# Biaxial strain in the (010) plane needed for a given volume per atom in SiGeSn2O8 (P1)

We search for the biaxial strain in the (010) plane that brings the volume per atom of SiGeSn2O8 (P1) to 17.769 Å³. The tolerance is 0.040 Å³. All runs use r2SCAN in the unnamed plane-wave code. The runs are limited to -1.6, -0.8, 0, +0.8 and +1.6 %.

The search begins with a run at 0 %, which gives 18.115 Å³. The current value is too high. The next setting follows from physics, because stretching a crystal usually gives it more volume. We choose -0.8 %. It yields 17.945 Å³.

A straight line through the two latest points suggests -1.63 %. Running at -1.6 %, as close as the settings allow, gives 17.781 Å³. This is within the tolerance of the target, 17.769 Å³. The search ends here, after three runs.